Which share of Sn replaced by Ti gives SnO2 (Pa-3) the volume per atom we want?

At which share of Sn replaced by Ti does the volume per atom of SnO2 (Pa-3) reach 10.2 Å³, within 0.1 Å³? I answer this with rigid-ion Morse calculations in LAMMPS. For this exercise, runs are possible at 0, 25, 50, 75 and 100 % only.

I begin with 50 %, which yields 10.5 Å³. The value is above the target. With a single run I cannot tell the direction, so I try 100 % next and get 9.9 Å³. I fit a straight line to the last two runs and read off about 75 %. The run at 75 %, the nearest available setting, gives 10.2 Å³. That is within the tolerance, which ends the search.